The aim is to find, among 10 crystals that contain strontium, one with a band gap of 3.458 eV, to within 0.200 eV. The band gap is calculated with MS2 in GPAW, one candidate at a time. Each structure had first been relaxed with PBEsol.

The mean atomic mass of each candidate is already known and is listed below.

<table>
<tr><th>candidate</th><th>structure</th><th>mean atomic mass (u)</th></tr>
<tr><td>SrSnO3</td><td>R-3</td><td>50.9</td></tr>
<tr><td>Sr2IN</td><td>R-3m</td><td>79.0</td></tr>
<tr><td>SrZrO3</td><td>I4/mcm</td><td>45.4</td></tr>
<tr><td>SrScIr4</td><td>F-43m</td><td>150.2</td></tr>
<tr><td>BaSrTi2O6</td><td>Pmm2</td><td>41.7</td></tr>
<tr><td>Sr3La4</td><td>Cm</td><td>116.9</td></tr>
<tr><td>SrLa</td><td>Cmmm</td><td>113.3</td></tr>
<tr><td>Sr2TaGaO6</td><td>I4/m</td><td>52.2</td></tr>
<tr><td>SrHfSb2Te2</td><td>P4mm</td><td>127.5</td></tr>
<tr><td>SrAs2O6</td><td>P-31m</td><td>37.1</td></tr>
</table>

Earlier results suggest that, within crystals that contain strontium, the band gap is mostly smaller where the mean atomic mass is higher. This informs the next choice. Candidate one is SrHfSb2Te2: 0.000 eV. As the value is below the target, SrSnO3 is chosen next for its lower mean atomic mass of 50.9 u. It yields 3.224 eV. Drawing a straight line through the last two points gives a mean atomic mass of roughly 45.3 u. Nearest among the rest is SrZrO3 (45.4 u), yielding 4.085 eV. Search closed without a match. On the results so far and the rule guiding the search, the wanted crystal should have a mean atomic mass between 45.4 u and 50.9 u, but none of the untried candidates falls within that range. The nearest result was that of SrSnO3, at 3.224 eV.